The mean nearest-neighbour distance of Co3S4 (Fd-3m) depends on the strain along [001] under uniaxial stress. Using PET-MAD-S 1.6 in UPET, we search for the setting that brings it to 2.1494 Å, within 0.0008 Å. Calculations can be carried out only at the following settings: -0.8, 0, +0.8 and +1.6 %.

We begin at 0 % and obtain 2.1513 Å. It is known that stretching a crystal usually moves its atoms apart. With the present value too high, the search therefore continues with -0.8 %, and the result is 2.1473 Å. The settings -0.8 % and 0 % are neighbours, and the target of 2.1494 Å lies between their results, but neither result is within the tolerance. The closer of the two is 0 %, with 2.1513 Å. A straight line between the two results reaches the target at about -0.38 %.